For In6Sb5As (P3m1), the biaxial strain in the (0001) plane is sought at which its volume per atom comes to 34.528 Å³, within 0.070 Å³, by means of r2SCAN calculations performed with VASP. Calculations are available only at 0, +1, +2 and +3 %, so the answer can be given only in terms of these settings.

At 0 %, the initial run produces 34.123 Å³.

The value obtained so far is too low, and since stretching a crystal usually gives it more volume, the next run was placed at +1 %, which gave 34.570 Å³.

The result is thus within the tolerance, which concludes the search after two runs.

If one interpolates between the runs, exactly 34.528 Å³ is expected at about +0.91 %.